Which of 11 sheets that contain germanium reaches a band gap of 1.30 eV, within 0.08 eV? To answer this, the band gap is calculated with r2SCAN in VASP 6.6.1, one candidate after another.

The table below gives the mean nearest-neighbour distance of the candidates, taken from earlier calculations.

```
candidate,mean nearest-neighbour distance (Å)
GeSnPI,2.628
GeTeSe,2.656
Ge2Sn2P2IBr,2.603
ZnGeBr6,2.512
ScGaGeTe4,2.841
GeSn2Te6,2.884
CdGeBr6,2.537
GeSnTe4,2.855
HgGeBr6,2.542
YGe2SbS5,2.679
GeBi2Te2Se2,2.913
```

Earlier results for sheets that contain germanium show that those with a larger mean nearest-neighbour distance mostly have a smaller band gap, and this trend guides the choice of candidates.

Starting with GeSn2Te6, the calculation gives a band gap of 0.00 eV. The result is too low, so a candidate with a smaller mean nearest-neighbour distance is needed, and GeSnPI, at 2.628 Å, gives 1.20 eV. A linear estimate based on the last two results suggests a mean nearest-neighbour distance of about 2.607 Å. Of the remaining crystals, Ge2Sn2P2IBr (2.603 Å) lies nearest to this, and its result is 1.30 eV. This crystal thus meets the target of 1.30 eV, which concludes the search.